We ask what biaxial strain in the (010) plane brings the minimum direct gap of ZrHf2TiO8 (Cmmm) to 4.161 eV, allowing a deviation of 0.020 eV. The answer is sought through calculations with HSEsol in VASP 6.6.1. The crystal structures used here had been relaxed beforehand with PBEsol. At our disposal are runs at the settings -2.4, -1.2, 0, +1.2 and +2.4 % and at no others, and it is within this set that the answer has to be found.

A first calculation at +2.4 % yields 4.092 eV. Since the first run used a boundary setting and fell short of the target, there was no choice about the direction in which to proceed. The following run, with 0 %, gave 4.248 eV. The last two runs, joined by a straight line, suggest that the target is reached at about +1.3 %. We therefore take +1.2 %, the nearest setting, and obtain 4.168 eV. That is close enough to 4.161 eV, so no further run is needed.

The runs described above are collected in the following table in the order in which they were carried out.

\begin{tabular}{lr}
\hline
strain (\%) & minimum direct gap (eV) \\
\hline
2.4 & 4.092 \\
0 & 4.248 \\
1.2 & 4.168 \\
\hline
\end{tabular}